Which of these 11 crystals that contain indium has a net spin moment per atom of 0.30 μB, within 0.05 μB? Each candidate is calculated in turn, with PBE in GPAW 26.7.0.

From earlier calculations, the volume per atom is known for every candidate. It is listed below.

| candidate | volume per atom (Å³) |
|---|---|
| Mn2InAgTe4 (I-42m) | 32.4 |
| Mn6AlIn (Pm-3) | 12.5 |
| InFe2Co4Si (R-3m) | 12.3 |
| In2FeS4 (spinel) | 21.7 |
| InFeCo2 (P4/mmm) | 13.4 |
| TiInAs2 (P3m1) | 27.0 |
| CeIn5Rh (P4/mmm) | 23.9 |
| V6AlIn (Pm-3) | 14.7 |
| Mn2In8NiCu (P422) | 20.3 |
| Mn2InCuTe4 (I-42m) | 30.7 |
| InCoNi (P6_3/mmc) | 14.1 |

Earlier data on crystals that contain indium help here. Those with a larger volume per atom tend to have a smaller net spin moment per atom. So the volume per atom points to the next candidate. First candidate: Mn6AlIn, giving 0.48 μB. Since the result is too high, the next candidate has a larger volume per atom. This is InCoNi, with 14.1 Å³. Its result: 0.33 μB. The result is within the tolerance. The search ends with this crystal.